**Finding the strain along [11-20] under uniaxial stress that gives GaAs (wurtzite) a target volume per atom**

Using LDA in GPAW 26.7.0, we looked for the strain along [11-20] under uniaxial stress at which the volume per atom of GaAs (wurtzite) equals 22.28 Å³ to within 0.02 Å³. The settings open to us are -2.25, -1.5, -0.75 and 0 %, and no runs are possible in between.

A first run at -0.75 % comes out at 22.23 Å³. Our current value is too low. Physics points the way here: stretching a crystal usually gives it more volume. Following that, we moved to 0 % and obtained 22.31 Å³. The target of 22.28 Å³ lies between the results for -0.75 % and 0 %, two neighbouring settings, and neither is close enough to count. The search therefore ends with 0 % as the closest setting, at 22.31 Å³. Linear interpolation between the two results suggests the target would be reached at about -0.28 %.